### Target density among crystals that contain chlorine

Which of 12 crystals that contain chlorine has a density of 2.5 g/cm³, within 0.1 g/cm³? I calculate the density with PBE in the unnamed code, one candidate at a time.

The mean atomic mass of each candidate is already known and is listed below.

| candidate | mean atomic mass (u) |
|---|---|
| SrCl2 (Imm2) | 52.8 |
| Al2SiCl2 (I4/mmm) | 30.6 |
| SiCl3 (P6_3/m) | 33.6 |
| MnCl3 (ReO3 type) | 40.3 |
| Mg2Cl (Pnnm) | 28.0 |
| Ag3BrCl2 (P6/mmm) | 79.1 |
| AgCl (wurtzite) | 71.7 |
| SrCl2 (fluorite) | 52.8 |
| AgCl (rock salt) | 71.7 |
| SiCl (Fd-3m) | 31.8 |
| AlTlCl3 (R-3c) | 67.5 |
| AgCl (R3m) | 71.7 |

Among crystals that contain chlorine, those with a higher mean atomic mass have mostly shown a higher density in earlier results. I relied on this when selecting candidates.

SiCl comes first, and its density is 2.8 g/cm³. Too high, so next comes Mg2Cl with a lower mean atomic mass of 28.0 u, giving 1.8 g/cm³. A linear estimate gives a mean atomic mass of about 30.7 u. The nearest remaining candidate is Al2SiCl2 with 30.6 u, and its result is 2.6 g/cm³. It matches the target of 2.5 g/cm³, so the search ends with this crystal.